Solving for the share of In replaced by Al at which In2O3 (Pbcn) reaches a target band gap

At which share of In replaced by Al does the band gap of In2O3 (Pbcn) come to 1.9 eV, within 0.4 eV? We answer this with PBEsol calculations in VASP. The available settings are 0, 12.5, 62.5, 75 and 100 %. No others can be used.

We start at 12.5 %. The result is 1.1 eV.

The value is too low. With one run, the direction is unclear. We add a run at 62.5 %, with result 2.9 eV.

No available setting meets the target of 1.9 eV. It falls between the results for 12.5 % and 62.5 %. These two settings are neighbours. Neither is close enough. The nearer one is 12.5 % at 1.1 eV. Linear interpolation puts the target near 35 %.